**HfO2 (I4_1/amd): solving for the thickness of a film with (001) faces at a wanted band gap**

Calculations with PBE in VASP 6.6.1 were used to find the thickness of a film with (001) faces at which the band gap of HfO2 (I4_1/amd) is 3.76 eV, within 0.01 eV. The input structures are PBEsol-relaxed. Only 5.2, 7.8, 10.5 and 13.1 Å can be run, and nothing in between.

Starting at 5.2 Å gives 3.83 eV.
Result of the first run is too high, and it was taken at the outermost setting. The search therefore continues on the only side left, with 7.8 Å, giving 3.76 eV.
This meets the target within the tolerance. Total: two runs.